At which biaxial strain in the (0001) plane does the mean nearest-neighbour distance of PbSbAsO6 (P312) reach 1.968 Å, within 0.002 Å? Calculations with PBEsol in Quantum ESPRESSO answer this. The available settings are limited to -2.4, -1.2, 0, +1.2 and +2.4 %.

At 0 %, the first calculation gives 1.964 Å. So far the value is too low. It is known that stretching a crystal usually moves its atoms apart. This points to +1.2 % as the next setting. The result is 1.974 Å. The target 1.968 Å is bracketed by two neighbouring settings, 0 % and +1.2 %. Both results lie outside the tolerance. So no setting is found. The closest is 0 %, which gives 1.964 Å. Linear interpolation suggests about +0.5 %.